The lattice parameter b of Si2Ge2Sn (Cm) depends on the share of Ge replaced by C, and r2SCAN runs in VASP are used to find where it reaches 3.63 Å, within 0.08 Å. Runs are available only at the following settings: 0, 25, 50 and 75 %.

The initial run is made at 50 % and gives 3.45 Å. The value is below the target, and the direction is not yet known. A second run is made at 75 %, giving 3.18 Å. A straight line through the last two runs reaches the target at about 33 %. The nearest available setting is 25 %, which gives 3.85 Å. Between 25 % and 50 % the result passes the target of 3.63 Å, but both values stay outside the tolerance and no further setting is available. The best result is 3.45 Å, at 50 %. A straight line through the two results reaches the target at about 39 %.